**Pressure required for a target minimum direct gap in BiSbO4 (Cmmm)**

Task: find the pressure at which the minimum direct gap of BiSbO4 (Cmmm) reaches 1.872 eV, within 0.008 eV. Calculations with WC in Elk 10.4.9 answer this. Geometries come from an earlier relaxation with PBE. Permitted settings for the runs are 0, 4, 8 and 12 GPa. Intermediate values are not available.

A first calculation at 0 GPa yields 1.760 eV. The opening run at the end of the available range fell short of the target. With one side excluded, 8 GPa is tried next. It gives 1.870 eV. The target is met within the tolerance, which ends the search.